**Pressure as a control on the lattice parameter a of ZrTiIr4 (F-43m)**

The aim here is to find the pressure at which ZrTiIr4 (F-43m) attains a lattice parameter a of 7.16 Å, to within 0.01 Å. The lattice parameter a is computed with PBEsol in VASP. Calculations are available only at the following settings: 0, 5, 10, 15 and 20 GPa.

Starting at 0 GPa, the result is 7.28 Å.

The current value is too high, and the physics offers a clear guide here: pressure usually shortens the lattice parameters. Following this, the search turns to 10 GPa, where the value is 7.20 Å.

The last two runs, joined by a straight line, point to roughly 15.0 GPa. At 15 GPa, the closest setting available, the value is 7.16 Å.

With the result now inside the tolerance, the search ends. It required three runs in all.

For reference, all of these runs are collected in the following table in the order they were made.

| pressure (GPa) | a (Å) |
|---|---|
| 0 | 7.28 |
| 10 | 7.20 |
| 15 | 7.16 |